## Dependence of the minimum direct gap of ZrHfSe4 (single layer) on biaxial strain in its plane

The target is a minimum direct gap of 0.52 eV ± 0.01 eV for ZrHfSe4 (single layer). The biaxial strain in its plane is varied, and each setting is evaluated with PBE in GPAW with local orbitals. Prior to these calculations, the structures had been relaxed using PBEsol. The runs are restricted to the settings 0, +0.8, +1.6 and +2.4 %.

The first run, at +2.4 %, gave 0.61 eV.
The first run was made at the extreme end of the available settings, and its result was too high. Only settings on one side therefore remain, and +1.6 % was taken next. It gave 0.52 eV.
With this result inside the tolerance, the search was concluded after two runs.